Task: find, among 15 crystals of space group P-62m, a crystal whose elastic constant C44 is 81.51 GPa (tolerance 5.00 GPa). Method: PET-OMat-S, program: UPET, one candidate per run. Earlier calculations give the mean nearest-neighbour distance for each candidate, as listed below.

| candidate | mean nearest-neighbour distance (Å) |
|---|---|
| LaHf3Bi5 | 2.89 |
| Ti3Pd3Si2Ge | 2.53 |
| Ba2NaLiP2 | 3.04 |
| La2Zn6Sn3 | 2.78 |
| ScAuP | 2.57 |
| VCoSi | 2.36 |
| Ta6Si2Ge | 2.64 |
| Ca3Ag3SbAs2 | 2.90 |
| CrFeCo2P2 | 2.23 |
| ZrHfAl2Pd2 | 2.69 |
| TaW2N3 | 2.21 |
| V3As2Se3 | 2.51 |
| CuRhAs | 2.49 |
| Co3W3SiGe2 | 2.40 |
| Zr3Ti3SiGe2 | 2.69 |

In earlier results for crystals of space group P-62m, the mean nearest-neighbour distance and the elastic constant C44 mostly move in opposite directions: a larger mean nearest-neighbour distance, a lower elastic constant C44. This trend guides the search among the candidates.

The first candidate is Ta6Si2Ge. Its elastic constant C44 comes out at 104.49 GPa. The last result is too high, so the next candidate has a larger mean nearest-neighbour distance: La2Zn6Sn3, with 2.78 Å. It gives 30.97 GPa. Too low. Next is a crystal with a smaller mean nearest-neighbour distance, namely ZrHfAl2Pd2 (2.69 Å), which gives 78.57 GPa. This crystal meets the target 81.51 GPa within the tolerance, so it is the one sought. The search ends after three runs.